# How pressure controls the lattice parameter c of ScAlBi2O6 (P4/mmm)

Calculations in VASP 6.6.1 with PBE are used here. They should find the pressure at which ScAlBi2O6 (P4/mmm) reaches a lattice parameter c of 7.726 Å, within 0.004 Å. The choice of settings is fixed. Calculations can be done at 0, 2, 4 and 6 GPa, and at no other values.

First try: 0 GPa. This gives 7.783 Å.

Here the result is too high. It is known that pressure usually shortens the lattice parameters. Following this, we try 4 GPa. It yields 7.725 Å. This is within the tolerance. The search ends.